### Screening films with (100) faces that contain oxygen for a target electron affinity

The electron affinity of 12 films with (100) faces that contain oxygen is to be calculated with PBEsol in Quantum ESPRESSO, one candidate at a time, until one meets 6.374 eV within 0.200 eV.

Earlier calculations provide the band gap for every candidate, as summarised below.

| candidate | crystal structure | film | band gap (eV) |
|---|---|---|---|
| BaSrTiSnO6(100) | I-4 | 8.5 Å | 2.3 |
| Li2SnO3(100) | Cmc2_1 | 10.1 Å | 2.3 |
| VSnO4(100) | Cmmm | 13.0 Å | 0.2 |
| GaPO4(100) | I-4 | 9.9 Å | 3.3 |
| CaLi2SiO4(100) | I-42m | 10.1 Å | 3.9 |
| Ti4SO7(100) | – | 12 Å, S at the surface | 1.5 |
| MgZn3O4(100) | Imm2 | 3.5 Å | 1.7 |
| TiSiO4(100) | Cmmm | 6.2 Å | 3.2 |
| LiNiO2(100) | C2/m | 4.7 Å | 0.2 |
| KLaC2O6(100) | Pmn2_1 | 5.1 Å | 3.6 |
| InHO2(100) | Pmn2_1 | 8.2 Å | 1.6 |
| LiMnPO4(100) | I-4 | 4.8 Å | 2.2 |

Previous results for films with (100) faces that contain oxygen suggest that their electron affinity mostly falls as the band gap rises, being smaller where the band gap is larger. This relation guided which candidates were tried.

For the first candidate, Li2SnO3(100), the calculation gives 3.872 eV.

To raise the result, we choose a crystal with a smaller band gap, VSnO4(100) at 0.2 eV, which gives 6.309 eV.

Its value matches the target of 6.374 eV within the tolerance, so this crystal is the one the search was looking for.